Pt2SnS6 (P-31m): which biaxial strain in the (0001) plane gives a band gap of 1.21 eV, to within 0.03 eV? Calculations with PBE+D3(BJ) in VASP 6.6.1 should answer this. Possible settings for the runs: -2, -1, 0 and +2 % only.

Starting at 0 % gives 0.92 eV. Too low so far, and one run does not show which way to move. Second run at -2 %: 1.20 eV. Inside the tolerance, so search finished. Total: two runs.